Let me now determine at which pressure the density of HfSn3O8 (P-42m) equals 8.28 g/cm³ to within 0.01 g/cm³. I calculate it with r2SCAN, running VASP 6.6.1. Keep in mind that the only settings I am able to compute are 0, 2, 4 and 6 GPa.

To start, I take 0 GPa and get 8.10 g/cm³.

Since the value is too low and pressure raises the density, I shift to 4 GPa. The result there is 8.28 g/cm³.

This is close enough to the target of 8.28 g/cm³, and the search ends after two runs.